Which of the crystals of three elements reaches the wanted density

Calculations with PBEsol in the unnamed code are used to find which of 14 crystals of three elements has a density of 4.276 g/cm³. Candidates are taken one by one, and a deviation of up to 0.300 g/cm³ is accepted.

The known mean atomic masses of the candidates are listed below.

```
candidate          mean atomic mass (u)
NbPbS2 (P6_3/mmc)                  91.1
Hg5TeSe4 (I-4m2)                  144.6
In3Ru2Pb (Pmna)                   125.6
PbTiO3 (R3m)                       60.6
Sc4InN5 (Immm)                     36.5
CaCu2Sn2 (C2/m)                    80.9
Ca2GeO4 (P6_3mc)                   31.0
HfTi3O8 (C222)                     37.5
CuPd5Sn2 (Pmm2)                   104.1
LiTaF3 (P6_3/mmc)                  49.0
Ti3VO8 (P6_3mc)                    26.9
Ti2Al3Ni (Pmm2)                    39.2
HfMoSi4 (P4/mmm)                   64.5
K2BrCl (P4/mmm)                    48.4
```

Earlier results for crystals of three elements show that those with a higher mean atomic mass mostly have a higher density. This guides the choice of the next candidate.

The first candidate is LiTaF3. Its density comes out as 4.753 g/cm³. Too high. The search moves to a lower mean atomic mass and takes Ti2Al3Ni (39.2 u). Its result is 4.480 g/cm³. That matches the target of 4.276 g/cm³, so this is the crystal sought. The search stops here.